### Setting the melting point of Pd (fcc) by pressure

The goal is the pressure at which Pd (fcc) has a melting point of 1680.93 K, to within 20.00 K. Each run uses r2SCAN in VASP. Melting points come from a machine-learned potential, with a correction to r2SCAN. Only 0, 1.5, 3, 4.5 and 6 GPa are open to calculation.

Start at 0 GPa. This gives 1531.35 K. The result is too low, and the first run sat at the edge of the range. So only one direction is left. Running 1.5 GPa gives 1630.95 K.

That is closer, yet still short of the target. So we continue to 3 GPa and get 1677.12 K. This meets the target, 1680.93 K, within the tolerance. The search took three runs.